Which biaxial strain in the (001) plane gives V3Se4 (C2/m) a density of states near the Fermi level of 0.436 states/eV per atom, within 0.004 states/eV per atom? To find out, we calculate the density of states near the Fermi level with PBE in CP2K 2026.2 at several settings. Before these calculations, the structures were relaxed with a different method, PBEsol. We can carry out runs at -1, 0, +1 and +2 % and at no other settings.

The search opens with a run at 0 %, which gives 0.464 states/eV per atom.

We are above the target, and one run cannot show the way. A second run, at −1 %, gives 0.505 states/eV per atom.

A straight line through the last two runs reaches the target at about +0.7 %. The nearest setting available is +1 %, which gives 0.434 states/eV per atom.

The search is finished, since this value is close enough to 0.436 states/eV per atom. It took three runs.